Among 12 crystals of three elements, the aim is a minimum direct gap of 1.81 eV within 0.20 eV. Candidates are calculated one after another with HSE06@PBE in GPAW 26.7.0. Before these calculations, all structures had been relaxed with r2SCAN.

For each candidate, the table gives the known mean atomic mass.

\begin{tabular}{lr}
\hline
candidate & mean atomic mass (u) \\
\hline
Ca2NCl (R-3m) & 32 \\
RbInTe2 (I4/mcm) & 114 \\
MgZn4O5 (P3m1) & 37 \\
LaAlO3 (Imma) & 43 \\
CaLiN (Pnma) & 20 \\
LiHS (Ama2) & 13 \\
HgPbS2 (P3m1) & 118 \\
KAgCl2 (P-3m1) & 54 \\
LiAsSe2 (C2/m) & 60 \\
Al2SiO5 (Pnma) & 20 \\
ZrGe5N8 (R-3m) & 40 \\
Cd4HgTe5 (Imm2) & 129 \\
\hline
\end{tabular}

Among crystals of three elements, a higher mean atomic mass has mostly gone with a smaller minimum direct gap in earlier results, and the search uses this as a guide.

The search begins with MgZn4O5, which gives 2.76 eV.

With the value above the target, KAgCl2 is tried next for its higher mean atomic mass of 54 u. The result is 4.24 eV.

Contrary to the rule of thumb, the result for KAgCl2 is further from the target. The mean atomic mass alone does not settle the matter, and the search proceeds. Since the result is too high, the next candidate has a higher mean atomic mass. RbInTe2, with 114 u, gives 2.15 eV.

According to a straight line through the last two results, the target corresponds to a mean atomic mass near 124 u. Cd4HgTe5, whose mean atomic mass of 129 u is closest among those left, yields 1.01 eV.

A straight line through the last two results puts the target at a mean atomic mass of about 118 u. Of the candidates left, HgPbS2 comes nearest (118 u), and it gives 1.68 eV.

At 1.68 eV, the value for HgPbS2 meets the target of 1.81 eV, found after five runs.